We look for an elastic constant C11 of 140.88 GPa, within 3.00 GPa, among 13 crystals that contain phosphorus. The elastic constant C11 is calculated with PET-OMat-S+D3(BJ) in UPET, one candidate at a time. Here is the mean nearest-neighbour distance of each candidate, as found in earlier calculations.

```
candidate   structure  mean nearest-neighbour distance (Å)
Al3Ga3AsP5       P3m1                                 2.37
Al3As2P        P6_3mc                                 2.41
Ga2InP3        P6_3mc                                 2.39
MgCdPb2P4         I-4                                 2.55
In2AsP           P3m1                                 2.58
Al3Ga3As5P       P3m1                                 2.43
Al2GaP2N        I-4m2                                 2.15
In4Sb3P         P-43m                                 2.69
Ga5InP6          P3m1                                 2.38
Ga4InAs4P         I-4                                 2.44
Ga2AsP            R3m                                 2.38
AlGa4As3P2        R3m                                 2.40
Al3In3As5P       P3m1                                 2.49
```

To choose, we use what earlier results show for crystals that contain phosphorus. Those with a larger mean nearest-neighbour distance mostly have a lower elastic constant C11.

First candidate: In4Sb3P. Its elastic constant C11 is 63.20 GPa. This is too low, so we go to a crystal with a smaller mean nearest-neighbour distance. That is Al3Ga3As5P, with 2.43 Å. Its result is 134.80 GPa. From the last two results, a straight line points to a mean nearest-neighbour distance of roughly 2.41 Å. We take Al3As2P, with 2.41 Å, as the closest. It gives 138.25 GPa. It meets the target within the tolerance. We have found our crystal.